**Finding the pressure that gives HfMoN2 (P-6m2) a chosen density**

The question: at which pressure does the density of HfMoN2 (P-6m2) reach 11.61 g/cm³, within 0.02 g/cm³? Calculations with PET-OMat-S in UPET 0.3.1 answer it. Runs are available only at 0, 4, 8 and 12 GPa.

The first run, at 0 GPa, gives 11.28 g/cm³. So far the value is too low. We know that pressure raises the density. The search therefore moves to 4 GPa. The result is 11.44 g/cm³. Draw a straight line through the last two results. It meets the target near 8.2 GPa. We run the nearest setting, 8 GPa, and get 11.60 g/cm³. The target was 11.61 g/cm³. This result lies within the tolerance, so we stop after three runs.